## The band gap of films with (010) faces and the search for a target value

This section describes a search among 9 films with (010) faces for a band gap of 2.037 eV, allowing 0.100 eV. Candidates are calculated one at a time with PBE in GPAW.

Earlier calculations provide the mean nearest-neighbour distance of every candidate. These values are collected in the following table.

\begin{tabular}{lrrr}
\hline
candidate & crystal structure & film & mean nearest-neighbour distance (Å) \\
\hline
NbVP2(010) & Imm2 & 6.6 Å & 2.43 \\
SiO2(010) & Pna2\_1 & 10.7 Å & 1.61 \\
Ba2AlAs(010) & Amm2 & 12.7 Å & 3.05 \\
SiGeO4(010) & P2\_12\_12 & 9.4 Å & 1.74 \\
In8CuAu(010) & C222 & 18.3 Å & 2.79 \\
CuAgS(010) & Cmcm & 3.4 Å & 2.23 \\
W2Si3Ge(010) & Amm2 & 4.6 Å & 2.57 \\
SiGe2C3(010) & Cm & 6.4 Å & 1.72 \\
ZrO2(010) & P2\_1/c & 7.9 Å & 2.02 \\
\hline
\end{tabular}

Among films with (010) faces, a larger mean nearest-neighbour distance mostly goes with a smaller band gap, as earlier results show. This tells us which candidates to try first.

Starting with In8CuAu(010), we obtain a band gap of 0.000 eV.

Too low. Following the rule of thumb, we move to a smaller mean nearest-neighbour distance and calculate ZrO2(010) (2.02 Å), which gives 2.038 eV.

This crystal therefore meets the target of 2.037 eV within the tolerance, and the search ends after two runs.